For WSi2 (I4/mmm), I look for the biaxial strain in the (100) plane that brings the volume per atom to 13.33 Å³, with a tolerance of 0.01 Å³. Each run is a MACE-MPA-0 calculation in MACE 0.3.16. For this question, I am limited to -1.5, -1, -0.5 and 0 %.

A run at 0 % comes first, and it yields 13.51 Å³. My result is too high at this point. Since stretching a crystal usually gives it more volume, the next setting should be −0.5 %. It gives 13.42 Å³.

A straight line through the last two runs reaches the target at about −1.00 %. The nearest setting available is −1 %, which gives 13.34 Å³. With 13.34 Å³ at −1 %, the target of 13.33 Å³ is met after three runs.